Search among crystals of space group Amm2 for a given Debye temperature

Among 13 crystals of space group Amm2, the workflow seeks one with a Debye temperature within 10.0 K of 539.5 K, calculating the Debye temperature with PET-OMAD-S in UPET for one candidate at a time.

From earlier calculations, the candidates have the following values of mean nearest-neighbour distance:

```json
[
  {"candidate": "Lu3InPt3Sn2", "mean nearest-neighbour distance (Å)": 2.815},
  {"candidate": "Zn2CdHg5Se4S4", "mean nearest-neighbour distance (Å)": 2.471},
  {"candidate": "HfV3Si8", "mean nearest-neighbour distance (Å)": 2.456},
  {"candidate": "Ti10SiGe5", "mean nearest-neighbour distance (Å)": 2.557},
  {"candidate": "Ti2VPd3Ge3", "mean nearest-neighbour distance (Å)": 2.523},
  {"candidate": "Hf2Ru3MoSi3", "mean nearest-neighbour distance (Å)": 2.507},
  {"candidate": "Y2GaSn2As", "mean nearest-neighbour distance (Å)": 2.928},
  {"candidate": "Al2In2Sb3As", "mean nearest-neighbour distance (Å)": 2.626},
  {"candidate": "Sc3Ta3Ga2N2", "mean nearest-neighbour distance (Å)": 2.277},
  {"candidate": "La2ZnSi", "mean nearest-neighbour distance (Å)": 2.859},
  {"candidate": "HfTaNb4N6", "mean nearest-neighbour distance (Å)": 2.184},
  {"candidate": "Zr2TiNbSi8", "mean nearest-neighbour distance (Å)": 2.527},
  {"candidate": "Nb2Ru3MoSi3", "mean nearest-neighbour distance (Å)": 2.474}
]
```

Within crystals of space group Amm2, candidates with a larger mean nearest-neighbour distance have mostly shown a lower Debye temperature in earlier results, which directs the selection.

The search starts with Nb2Ru3MoSi3, whose Debye temperature comes out as 484.2 K. To raise the result, HfV3Si8 is tried, with a smaller mean nearest-neighbour distance of 2.456 Å. It gives 541.9 K. This crystal is the one sought, and the search ends.